Matching a wanted formation energy within crystals that contain magnesium

We search 16 crystals that contain magnesium for a formation energy of -0.57 eV/atom, within 0.09 eV/atom. Each candidate is calculated in turn with PBE in VASP.

The mean nearest-neighbour distance of each candidate is known from earlier calculations. The values are listed below.

```
candidate      structure  mean nearest-neighbour distance (Å)
Mg3Bi2             P-3m1                               2.9918
MgCu2O4         I4_1/amd                               1.8691
YMgGe           P6_3/mmc                               2.8651
LiMg2Ag          Heusler                               2.8922
Mg2ScTaO6          Fm-3m                               2.1453
Mg2Cd2AgAu         P-6m2                               2.8465
MgZn2Hg2O5          C2/m                               2.1576
Mg6SiSn2            Immm                               2.8139
MgTi2ZnO6             R3                               1.9153
Mg2Cd3Hg3Te8        P222                               2.8411
MgVCu2O4           P-6m2                               1.9387
Mg3ZnGe2Sn2N8         P1                               1.9808
MgCdCu2O4           P3m1                               2.0173
Mg2Sn3O5            C2/m                               2.0882
MgZnSn2O6             R3                               2.0601
MgGeO3            I4/mcm                               1.9535
```

Among crystals that contain magnesium, earlier results link a larger mean nearest-neighbour distance to a higher formation energy in most cases. This guides the search.

First comes Mg2ScTaO6. Its result is -2.47 eV/atom. This lies below the target. We therefore try Mg3Bi2, whose mean nearest-neighbour distance is larger, at 2.9918 Å. Its result is -0.22 eV/atom. A straight line through the last two results puts the target at a mean nearest-neighbour distance of about 2.8601 Å. Of the crystals left, YMgGe comes nearest, with 2.8651 Å. It gives -0.54 eV/atom. This crystal meets the target of -0.57 eV/atom. No more candidates need testing.